The task is to pick out, from 8 crystals that contain selenium, a crystal whose band gap is 0.654 eV within 0.050 eV. Each candidate is calculated in turn with r2SCAN, using GPAW. For reference, these are the formation energies of the candidates, known from earlier calculations:

\begin{tabular}{lr}
\hline
candidate & formation energy (eV/atom) \\
\hline
Pb10SeS9 (C2/m) & -0.683 \\
Mg2Cd6Se5S3 (Cm) & -0.963 \\
HgSnTeSe (Ima2) & -0.141 \\
Cd2SeS (P4/nmm) & -0.686 \\
Pb6Te2Se3S (Cm) & -0.553 \\
HgPbSeS (Pmm2) & -0.317 \\
Bi2SbSe3 (P-3m1) & -0.092 \\
Mg3ZnCd4Te5Se3 (Pm) & -0.830 \\
\hline
\end{tabular}

What helps here is that, for crystals that contain selenium, earlier results show a higher formation energy mostly going with a smaller band gap. I picked candidates on that basis.

The first calculation, for Mg2Cd6Se5S3, gave 1.465 eV. The result lies above the target. The next candidate was Pb10SeS9, with a higher formation energy of -0.683 eV/atom, and it gave 0.632 eV. That matches the target of 0.654 eV within the tolerance, so this is the crystal I was looking for. It took two runs to find it.